### Finding the pressure that gives Co2Ir (I4/mmm) the wanted mean nearest-neighbour distance

For Co2Ir (I4/mmm), I'm looking for the pressure that gives a mean nearest-neighbour distance of 2.4807 Å ± 0.0020 Å, using PBEsol in GPAW 26.7.0. Calculations were possible at 0, 2.5, 5 and 10 GPa, and at no other settings.

The first calculation, at 0 GPa, gives 2.4935 Å. The value so far is too high. Since pressure usually brings the atoms closer together, the next run goes to 2.5 GPa, which gives 2.4846 Å. Still short of the target in the right direction, so I continued to 5 GPa and got 2.4763 Å. No setting hits the target. 2.5 GPa and 5 GPa are neighbours and their results bracket 2.4807 Å, yet both fall outside the tolerance. Best of the two is 2.5 GPa at 2.4846 Å. Interpolating linearly, the target would be reached near 3.7 GPa.